## A search for a given elastic constant C33 among crystals that contain boron

In this exercise, the elastic constant C33 of 14 crystals that contain boron is calculated one at a time with r2SCAN+rVV10 in VASP until one comes within 20.0 GPa of 529.2 GPa. Before starting, look at the volume per atom of the candidates, which earlier calculations provide:

| candidate | volume per atom (Å³) |
|---|---|
| BP (R3m) | 16.372 |
| InBSbP (R3m) | 21.727 |
| BP (P-6m2) | 16.284 |
| BPO4 (I-4) | 10.296 |
| BN (WC type) | 5.863 |
| MoB2 (P6/mmm) | 8.726 |
| BAs (P-6m2) | 18.568 |
| NbB2 (P6/mmm) | 9.316 |
| HfB2 (P6/mmm) | 9.829 |
| BN (R3m) | 8.748 |
| VB2 (P6/mmm) | 7.757 |
| TaB2 (P6/mmm) | 9.116 |
| BN (P-6m2) | 8.782 |
| BAsO4 (I-4) | 11.239 |

Earlier results for crystals that contain boron show that those with a larger volume per atom mostly have a lower elastic constant C33, and this guides the choice.

The first candidate is BP (P-6m2), with an elastic constant C33 of 25.3 GPa.

Too low. A smaller volume per atom is needed, so MoB2 (8.726 Å³) is next, giving 398.9 GPa.

Drawing a straight line through the last two results gives a volume per atom of about 6.090 Å³. The closest remaining candidate is BN (WC type), at 5.863 Å³, which gives 1141.2 GPa.

The last two results, joined by a straight line, point to a volume per atom of about 8.223 Å³. Of those left, VB2 with 7.757 Å³ is nearest. It yields 520.2 GPa.

This crystal matches the target of 529.2 GPa within the tolerance, so it is the one we were looking for.